I looked for the biaxial strain in the (0001) plane that brings the density of CrC (WC type) to 6.762 g/cm³, within 0.020 g/cm³, using PBEsol in VASP 6.6.1 and trying one setting after another. I should add that I can only run the calculations at -3, -2, -1 and 0 % and at nothing in between.

The first setting was 0 %, with a result of 6.604 g/cm³. Since the value was too low and stretching a crystal usually lowers its density, the sensible next step was -1 %. It gave 6.705 g/cm³.

The last two runs, joined by a straight line, point to about -1.6 %. I ran the nearest setting available, -2 %, which came out at 6.808 g/cm³. No setting reached the target in the end. -2 % and -1 % are neighbours among the available settings, and 6.762 g/cm³ lies between their results, yet neither result falls within the tolerance. The closer of the two is -2 %, with 6.808 g/cm³, and a straight line between them reaches the target at about -1.6 %.